### Crystals of the CsCl type selected by their Drude plasma energy

We ask which of 10 crystals of the CsCl type has a Drude plasma energy of 5.139 eV, within 0.100 eV. The Drude plasma energy is calculated with PBE in FLEUR, one candidate at a time. Each candidate's Fermi velocity is known from earlier calculations. These values are shown below.

```
candidate,mean Fermi velocity (×10⁵ m/s)
LuAu,7.069
AlIr,4.362
YZn,3.066
LaZn,3.912
CuPd,3.713
MgAg,12.788
OsSi,8.691
TaMo,7.521
WMo,6.234
AlRu,5.456
```

Earlier results give a useful pointer here: among crystals of the CsCl type, those with a higher Fermi velocity tend, in most cases, to have a higher Drude plasma energy as well. The first candidate is TaMo, and its Drude plasma energy comes out as 7.873 eV. Being above the target, this result leads us to YZn, which has a lower Fermi velocity of 3.066 ×10⁵ m/s. The calculation returns 4.151 eV. A linear estimate from the last two results suggests a Fermi velocity near 4.249 ×10⁵ m/s. The closest remaining candidate is AlIr, with 4.362 ×10⁵ m/s, which yields 4.362 eV. Being below the target, this result leads us to AlRu, which has a higher Fermi velocity of 5.456 ×10⁵ m/s. The calculation returns 7.687 eV. The search can be summarised briefly. Its guiding rule and the values found so far indicate a Fermi velocity between 4.362 ×10⁵ m/s and 5.456 ×10⁵ m/s for the wanted crystal. No candidate left to try has a value in that window, and so the search concludes without a result. Across the four runs, the value nearest the mark was 4.362 eV, obtained for AlIr.